## The band gap across crystals of four elements and the search for a target value

Among 12 crystals of four elements, we look for a band gap of 3.139 eV, within 0.200 eV, and run HSE06@PBE in GPAW on one candidate at a time. Before these calculations, we relax the crystal structures with PBEsol. The known mean atomic mass of all candidates appears in the table below.

| candidate | mean atomic mass (u) |
|---|---|
| ZnCdC2O6 (R32) | 29.8 |
| Al4SbAsP2 (Cm) | 45.8 |
| Sr2ZnTeO6 (Fm-3m) | 46.4 |
| Al2GaInSb4 (Pm) | 90.7 |
| Sr2TaAlO6 (P4/mcc) | 47.9 |
| Al4SbAs2P (P-42m) | 51.3 |
| HfSi4PbN8 (R3m) | 43.6 |
| Al2SiGeO7 (Cm) | 24.2 |
| KNa5Sb2O8 (P2) | 32.8 |
| HfSi2SnO8 (Pmmm) | 40.1 |
| MgZrAl2O6 (P4/mmm) | 26.5 |
| KYSn2O6 (P4/mmm) | 46.1 |

Among crystals of four elements, a higher mean atomic mass mostly goes with a smaller band gap, according to earlier results. The search uses this to pick the next candidate. We begin with Al4SbAs2P, which gives 1.245 eV. The result falls short of the target. We therefore pick ZnCdC2O6, whose mean atomic mass is lower at 29.8 u, and obtain 5.153 eV. From a linear estimate, the target lies at a mean atomic mass of about 40.9 u. Among the candidates left, HfSi2SnO8 is closest with 40.1 u, giving 3.885 eV. A linear estimate from the last two results suggests a mean atomic mass of about 46.2 u. Among those left, KYSn2O6 is closest with 46.1 u. Its result is 3.211 eV. This crystal is the one the search looks for, so it ends here.